# Screening crystals that contain oxygen by volume per atom

Which of these 14 crystals that contain oxygen reaches a volume per atom of 13.816 Å³? A miss of up to 0.300 Å³ is allowed. We compute the volume per atom of one candidate after another, using SCAN in VASP. We start from the mean atomic mass, which is known for all candidates:

| candidate | structure | mean atomic mass (u) |
|---|---|---|
| Sr3PbO4 | Pm-3m | 67 |
| SrTiAl2O6 | I-42m | 29 |
| HfSi2SnO8 | Cmmm | 40 |
| BaSrTi2O6 | I4mm | 42 |
| Ba2LaIrO6 | R-3 | 70 |
| B6O | R-3m | 12 |
| Ag6SbAsO8 | P23 | 61 |
| Nb2MoO8 | Cmm2 | 37 |
| LiTlO2 | I4_1/amd | 61 |
| LiRhO2 | R-3m | 35 |
| SnSiO4 | F-43m | 35 |
| Ca2GeO4 | I4/mmm | 31 |
| Cu2O | Pn-3m | 48 |
| WO3 | P-42_1m | 58 |

Earlier work on crystals that contain oxygen helps here. In those crystals, the volume per atom mostly rises as the mean atomic mass rises. So we pick candidates accordingly. The first candidate is Ag6SbAsO8. Its volume per atom comes out at 14.821 Å³. Too high. The next candidate should have a lower mean atomic mass. We take WO3 (58 u), which gives 13.928 Å³. That is the crystal we wanted. It took two runs.